Finding the pressure that gives ZrB2 (P6/mmm) a chosen c-axis product of resistivity and mean free path

For ZrB2 (P6/mmm), the task is to locate the pressure that gives a c-axis product of resistivity and mean free path of 24.16 ×10⁻¹⁶ Ω m², with a tolerance of 0.03 ×10⁻¹⁶ Ω m². The runs are done with PBEsol in the unnamed code. The calculations can only be run at the following settings: 0, 2.5, 5 and 10 GPa.

The search begins at 5 GPa, where the value is 24.04 ×10⁻¹⁶ Ω m². We are below the target, and with only one run the way forward is not clear. At 0 GPa the value is 24.35 ×10⁻¹⁶ Ω m². Drawing a straight line through the last two results, we expect the target near 3.1 GPa. We run the closest available setting, 2.5 GPa, and obtain 24.14 ×10⁻¹⁶ Ω m². This is within the tolerance of the target, so the search ends here.